Among 14 films with (11-20) faces that contain selenium, a crystal with an ionisation energy of 5.070 eV (tolerance 0.070 eV) is sought. Candidates are calculated one after the other with HSE06 using VASP 6.6.1. All crystal structures had first been relaxed with PBEsol before the values were calculated.

Earlier calculations have given the band gap for every candidate. These values are collected below.

```
candidate           crystal structure                    film  band gap (eV)
Cd2HgSeS2(11-20)                 P3m1                   4.2 Å          2.655
Pb2TeSe(11-20)                   R-3m                   8.9 Å          1.420
Ge3TeSeS(11-20)                  P3m1                   5.9 Å          0.860
Ge2TeSe(11-20)                    R3m                  10.1 Å          0.941
Cd2SeS(11-20)                    P3m1                   8.4 Å          2.714
MgZn3CdSe5(11-20)                 R3m                   8.2 Å          2.982
Sn2SeS(11-20)                    R-3m                   8.3 Å          1.228
Cd3TeSeS(11-20)                  P3m1                   8.7 Å          2.279
Pb3SeS2(11-20)                  P-3m1                   4.2 Å          2.329
Zn2TeSe(11-20)                   P3m1                   4.1 Å          3.655
CdHgTeSe(11-20)                   R3m                   6.7 Å          1.682
Mg2Zn2TeSe3(11-20)                  –  8 Å, Te at the surface          3.179
Zn3SeS2(11-20)                   P3m1                   7.7 Å          3.460
Zn2SeS(11-20)                     R3m                   7.8 Å          3.347
```

Earlier results for films with (11-20) faces that contain selenium show that a larger band gap mostly goes with a higher ionisation energy. This is used to guide the choice of candidates. For Zn2TeSe(11-20), the first candidate, an ionisation energy of 6.346 eV is calculated. As the value lies above the target, CdHgTeSe(11-20) is selected, having a smaller band gap of 1.682 eV. It gives 5.734 eV. The value exceeds the target. Next, Ge3TeSeS(11-20) is chosen for its smaller band gap (0.860 eV), and 4.875 eV is obtained. By a straight line through the last two points, the target lies near a band gap of 1.047 eV. Ge2TeSe(11-20), with 0.941 eV, comes closest and gives 5.034 eV. This crystal is accordingly taken as the one that was looked for, and no further crystals are examined.